We looked among 11 nitrogen-doped crystals for one whose maximum gap near the Fermi level came to 0.522 eV, within 0.100 eV, calculating one candidate after another with r2SCAN+rVV10 in the unnamed code.

Earlier calculations had already given the change in volume per atom of each candidate, as listed below.

| candidate | crystal structure | defect | change in volume (%) |
|---|---|---|---|
| BaSr2MgGe2O8 | P-3m1 | N-doped, cell of 28 atoms | 0.577 |
| RbCOF3 | P2_1/c | N-doped, cell of 24 atoms | 1.129 |
| ScZrAgSe4 | Imma | N-doped, cell of 56 atoms | −1.984 |
| TaNbO5 | Pm | N-doped, cell of 28 atoms | −0.057 |
| CaCO3 | R-3c | N-doped, cell of 40 atoms | 0.610 |
| CrIn2TeO8 | Cmmm | N-doped, cell of 24 atoms | 0.398 |
| ZrO2 | I4_1/amd | N-doped, cell of 30 atoms | 0.607 |
| Li3AsO4 | Pmn2_1 | N-doped, cell of 32 atoms | 0.978 |
| SiO2 | P4_2/mnm | N-doped, cell of 24 atoms | 0.920 |
| Mg2VO3 | Immm | N-doped, cell of 36 atoms | 0.021 |
| CrO3 | Ama2 | N-doped, cell of 32 atoms | 0.938 |

Among nitrogen-doped crystals, a larger change in volume per atom had mostly gone together with a larger maximum gap near the Fermi level in earlier results. The search made use of this. The calculation for N-doped SiO2, the first candidate, gave 4.589 eV. Since the value was above the target, N-doped ScZrAgSe4 was tried next, with a smaller change in volume per atom of −1.984 %. The result was 0.530 eV. This crystal met the target, and the search ended there.